The aim is a strain normal to the plane of 1.7 % for TaN (P-62m), within 0.2 %, by changing the biaxial strain in the (0001) plane. Each setting was calculated with AM05, using SIESTA. Keep in mind that we can only run the calculations at -3, -1.5, +1.5 and +3 %, so the answer has to be one of those settings.

At -1.5 %, the starting point, the result is 0.7 %. The current result is too low, and a crystal that is stretched in a plane usually gets thinner across it. Putting those two together, the next setting to try was -3 %. It gave 1.7 %. That is within the tolerance, so the search stops here.